The aim is to find the biaxial strain in the (0001) plane for which Si3N4 (P31c) has an effective hole mass of 1.384 mₑ, with a tolerance of 0.006 mₑ. Each run is a calculation with PBE+D3(BJ) in CP2K. The structures used here are not relaxed with the same method. They were relaxed earlier with PBE. Calculations are available only at the following settings: -1, -0.5, 0, +0.5 and +1 %.

We start at 0 %, which gives 1.440 mₑ. This value is too high. With only one run we cannot tell in which direction to move, so we try -1 % next and get 1.504 mₑ.

A straight line through the last two runs reaches the target at about +0.88 %. The nearest setting available is +1 %, which gives 1.386 mₑ. Since this is within the tolerance, the search is complete.

The following table gathers the runs discussed above and keeps the order in which they were made.

| strain (%) | hole mass (mₑ) |
|---|---|
| 0 | 1.440 |
| -1 | 1.504 |
| 1 | 1.386 |